For Ta2Nb2VN5 (Imm2), the pressure giving a lattice parameter b of 4.274 Å (within 0.001 Å) is determined by PET-OMAD-S calculations in UPET 0.3.1. Only the settings 0, 2, 4 and 6 GPa are accessible to the calculations.

Starting at 0 GPa, the result is 4.285 Å.

The current value is too high, and pressure usually shortens the lattice parameters. The search therefore moves to 4 GPa, which yields 4.270 Å.

Fitting a straight line to the last two runs puts the target near 2.9 GPa. At 2 GPa, the nearest available setting, the result is 4.277 Å.

With the target of 4.274 Å falling between the results for the neighbouring settings 2 GPa and 4 GPa, and neither within tolerance, the search ends without a match. The best available setting is 2 GPa, giving 4.277 Å. The target would be reached at about 2.9 GPa on a straight line between the two.